We search 12 crystals that contain silicon for one with a minimum optical phonon frequency of 104.91 cm⁻¹, allowing 5.00 cm⁻¹ either way. Each candidate is calculated on its own, with HSE06 in the unnamed plane-wave code. Before we start, it helps to look at the volume per atom of each candidate. These values come from earlier calculations:

```
candidate	structure	volume per atom (Å³)
CoSi2	fluorite	12.38
SiGe	P6_3mc	21.36
ZrTaSi	P4/nmm	18.06
Pd3PtSi8	Pm-3m	15.88
SiSn	P6_3mc	27.09
TaSi2	Fddd	14.54
NiIrSi2	Pmm2	12.38
Ga2SiS	I-42d	21.71
PtSiGe	half-Heusler	16.91
CdCu2SiS4	Pmn2_1	19.48
NbSi2	Cmcm	14.82
Ba6SiGeO2	P4/mmm	30.87
```

For crystals that contain silicon, a larger volume per atom mostly goes with a lower minimum optical phonon frequency, as earlier results show. That helps us decide which candidate to try.

1. The first candidate is Ga2SiS, which gives 84.55 cm⁻¹.
2. Since the result is too low, the next candidate should have a smaller volume per atom. We take CdCu2SiS4 (19.48 Å³) and get 54.30 cm⁻¹.
3. CdCu2SiS4 moved us away from the target, which the rule of thumb did not predict. This shows that the volume per atom is only part of the story. We continue the search. We are below the target, which points to a smaller volume per atom. The next candidate is Pd3PtSi8, with a volume per atom of 15.88 Å³, and it gives 57.47 cm⁻¹.
4. That is too low, so next we try a crystal with a smaller volume per atom: CoSi2, whose volume per atom is 12.38 Å³. It gives 340.72 cm⁻¹.
5. A straight line through the last two results puts the target at a volume per atom of about 15.29 Å³. Of the crystals left, NbSi2 comes nearest, with 14.82 Å³, and it gives 106.86 cm⁻¹.

This is the one we were after, with the target of 104.91 cm⁻¹ met, and the search ends after five runs.